Searching among crystals that contain nitrogen for a crystal with a chosen density

Target for this search: a density of 10.88 g/cm³, within 0.20 g/cm³, among 15 crystals that contain nitrogen. Candidates are calculated in turn with SevenNet-l3i5 in SevenNet 0.13.0. For all candidates the mean atomic mass is known in advance, as the table shows.

```json
[
  {"candidate": "Pt2NCl", "structure": "P4_2", "mean atomic mass (u)": 109.90},
  {"candidate": "AlGa5P3N3", "structure": "Cm", "mean atomic mass (u)": 42.55},
  {"candidate": "Zr4Ta3VC4N4", "structure": "P3m1", "mean atomic mass (u)": 66.42},
  {"candidate": "BiNO4", "structure": "I4_1/amd", "mean atomic mass (u)": 47.83},
  {"candidate": "TiNbN2", "structure": "Pmm2", "mean atomic mass (u)": 42.20},
  {"candidate": "NbV2N3", "structure": "P-3m1", "mean atomic mass (u)": 39.47},
  {"candidate": "AgHgN", "structure": "P-6m2", "mean atomic mass (u)": 107.49},
  {"candidate": "ZrHf2C2N", "structure": "P-3m1", "mean atomic mass (u)": 81.04},
  {"candidate": "HfTiNbN3", "structure": "I4mm", "mean atomic mass (u)": 60.21},
  {"candidate": "Lu2BiN", "structure": "P4/nmm", "mean atomic mass (u)": 143.23},
  {"candidate": "PdN2", "structure": "I4_1/amd", "mean atomic mass (u)": 44.81},
  {"candidate": "Al2InAsN2", "structure": "P3m1", "mean atomic mass (u)": 45.29},
  {"candidate": "BaTaNO2", "structure": "P4/mmm", "mean atomic mass (u)": 72.86},
  {"candidate": "TaWN2", "structure": "P3m1", "mean atomic mass (u)": 98.20},
  {"candidate": "La4Se3N2", "structure": "Pnnm", "mean atomic mass (u)": 91.17}
]
```

Earlier results for crystals that contain nitrogen show that those with a higher mean atomic mass mostly have a higher density. This guides the choice among the candidates. The search begins with HfTiNbN3, which gives 9.18 g/cm³. The value lies below the target. A candidate with a higher mean atomic mass is needed. ZrHf2C2N, at 81.04 u, gives 10.73 g/cm³. Being within the tolerance, this crystal concludes the search.